### Screening crystals of space group P2/m by mean nearest-neighbour distance

Which of 10 crystals of space group P2/m has a mean nearest-neighbour distance of 2.5193 Å, within 0.0090 Å? We calculate the mean nearest-neighbour distance for one candidate at a time, with LDA in the unnamed code.

For guidance we use the mean atomic mass, which is known for all candidates:

```
candidate,mean atomic mass (u)
NbPtSe2S2,85
CoIr2RuSi8,64
FeRuSe4,79
Fe3CoNi8,58
Ni2Cu3Au3,112
Co2PdIrSi8,53
MnRhP4,47
TaSnS4,71
FeRuTe4,111
Cu3Pt,96
```

Earlier results show a rule for crystals of space group P2/m: if the mean atomic mass is higher, the mean nearest-neighbour distance is mostly larger too. The choice follows this rule. We start with Co2PdIrSi8. Its mean nearest-neighbour distance comes out as 2.2964 Å. This lies below the target. A crystal with a higher mean atomic mass comes next, namely Cu3Pt (96 u), and the result is 2.4794 Å. A straight line through the last two results puts the target at a mean atomic mass of about 105 u. Of the crystals left, FeRuTe4 (111 u) comes nearest, and it gives 2.5246 Å. This is the crystal we were looking for.